Target: a mean nearest-neighbour distance of 2.023 Å for Hf3TiO8 (P2/m), to within 0.001 Å. Variable: biaxial strain in the (100) plane. Calculations: SCAN, VASP. Calculations are available only at -0.5, 0, +0.5 and +1 %.

An initial calculation at -0.5 % gives 2.020 Å.

It is known that stretching a crystal usually moves its atoms apart. As the value so far is too low, the search continued with 0 %. The result was 2.023 Å.

This meets the target within the tolerance. No further runs were made.